Crystals of four elements screened for a target mean nearest-neighbour distance

Which of 10 crystals of four elements has a mean nearest-neighbour distance of 2.9278 Å, within 0.0400 Å? To answer this, the mean nearest-neighbour distance was calculated for one candidate at a time with PET-OMat-S in UPET. Below, the candidates are listed together with their mean atomic mass, which is known beforehand.

```json
[
  {"candidate": "Be3Cd3TeS5", "structure": "P3m1", "mean atomic mass (u)": 54},
  {"candidate": "VZn2AsO7", "structure": "Cm", "mean atomic mass (u)": 34},
  {"candidate": "TiCdSeO2", "structure": "P4/mmm", "mean atomic mass (u)": 54},
  {"candidate": "ZrSiGe2O8", "structure": "C2", "mean atomic mass (u)": 33},
  {"candidate": "Cs2InAgCl6", "structure": "Fm-3m", "mean atomic mass (u)": 70},
  {"candidate": "La2ZnNiSb4", "structure": "P-4m2", "mean atomic mass (u)": 111},
  {"candidate": "Zr2NbCN2", "structure": "P3m1", "mean atomic mass (u)": 53},
  {"candidate": "TiFe2RuO6", "structure": "R3", "mean atomic mass (u)": 36},
  {"candidate": "Zr2HfSnO8", "structure": "I-42m", "mean atomic mass (u)": 51},
  {"candidate": "MnCoNi5Pt", "structure": "Pmmm", "mean atomic mass (u)": 75}
]
```

Since, for crystals of four elements, a higher mean atomic mass has mostly been found together with a larger mean nearest-neighbour distance, this trend served as a guide for the choice.

The first candidate is Be3Cd3TeS5, with a calculated mean nearest-neighbour distance of 2.2920 Å. Since the value falls short, a candidate with a higher mean atomic mass comes next. That is MnCoNi5Pt (75 u), which gives 2.5176 Å. Since the value is below the target, the next choice is La2ZnNiSb4, whose mean atomic mass is higher at 111 u. The result is 2.9396 Å. For La2ZnNiSb4, the value of 2.9396 Å agrees with 2.9278 Å within the tolerance.